At what strain along [0001] under uniaxial stress does PbTe (NiAs type) reach a volume per atom of 34.805 Å³, to within 0.010 Å³? Calculations with SCAN in GPAW 26.7.0 answer this. The set of possible runs is fixed: -2, -1, 0, +1 and +2 %.

Starting at +1 %, the result is 34.723 Å³.

As stretching a crystal usually gives it more volume, and the result so far is too low, +2 % is tried next. It yields 34.801 Å³.

That is within the tolerance, and the search is complete.